## Biaxial strain in the (110) plane required for a given volume per atom in BeTe (zinc blende)

Target: volume per atom of BeTe (zinc blende) equal to 22.1 Å³, within 0.1 Å³. The biaxial strain in the (110) plane needed is found from PBEsol calculations in VASP 6.6.1. Calculations can be carried out at 0, +1.2, +2.4 and +3.6 % and at no other settings.

At +1.2 %, 22.5 Å³ is obtained.

The value so far is too high. Since stretching a crystal usually gives it more volume, the next setting was taken on the side this indicates: 0 %, which gave 22.1 Å³. This meets the target of 22.1 Å³ within the tolerance. No further runs were made.